To find where the minimum optical phonon frequency of ZnSnO3 (R-3) comes to 113.6 cm⁻¹, within 0.4 cm⁻¹, we vary the biaxial strain in the (0001) plane and calculate each setting with PBEsol in VASP. Each candidate setting must come from this list: 0, +0.5, +1 and +1.5 %.

The search opens at 0 % with a result of 115.4 cm⁻¹. No setting lies past the first one, and that first run gives a value that is too high. The search therefore turns to the remaining side and tries +0.5 %, which produces 113.5 cm⁻¹. The value falls inside the tolerance around the target, which ends the search after two runs. An interpolation between the runs places exactly 113.6 cm⁻¹ near +0.474 %.